Finding the pressure at which ZnS (zinc blende) reaches a target lattice parameter a

Target: a lattice parameter a of 5.323 Å for ZnS (zinc blende), with a tolerance of 0.006 Å. We vary the pressure and calculate each case with SevenNet-l3i5 in SevenNet 0.13.0. Only 0, 1.5, 3 and 6 GPa are possible settings for a run here.

The first calculation is at 0 GPa, and it gives 5.450 Å.
The value so far is too high. Since pressure usually shortens the lattice parameters, the next setting to try is 1.5 GPa, and it gives 5.413 Å.
The linear estimate from the last two runs is about 5.1 GPa. The nearest setting we can use is 6 GPa: 5.320 Å.
The result matches 5.323 Å within the tolerance, which ends the search after three runs.

For reference, the table collects all runs from above in the order they were carried out.

\begin{tabular}{lr}
\hline
pressure (GPa) & a (Å) \\
\hline
0 & 5.450 \\
1.5 & 5.413 \\
6 & 5.320 \\
\hline
\end{tabular}